The aim of this part is to find the biaxial strain in the (010) plane at which the volume per atom of BaCaAl7Ga (P2) reaches 22.187 Å³, to within 0.050 Å³, using PBE calculations in GPAW. Only the settings -2, -1, 0, +1 and +2 % were available for the runs.

The first run, at +2 %, gives 23.089 Å³. It is known that stretching a crystal usually gives it more volume. As the current value was too high, this pointed towards +1 %, and that run returned 22.810 Å³. Drawing a straight line through the last two results, the target would be reached at about -1.2 %. The closest setting available is -1 %, and it gives 22.306 Å³. Because the last step was in the right direction but too small, -2 % was tried next, further along, and it gives 22.054 Å³. Neither -2 % nor -1 % meets the tolerance, although the target of 22.187 Å³ lies between their results and the two settings are neighbours. The closest result is 22.306 Å³, from -1 %. Drawing a straight line between both results gives about -1.5 % for the target.

The table below lists all of the runs described above, in the order in which they were carried out.

```
strain (%),volume per atom (Å³)
2,23.089
1,22.810
-1,22.306
-2,22.054
```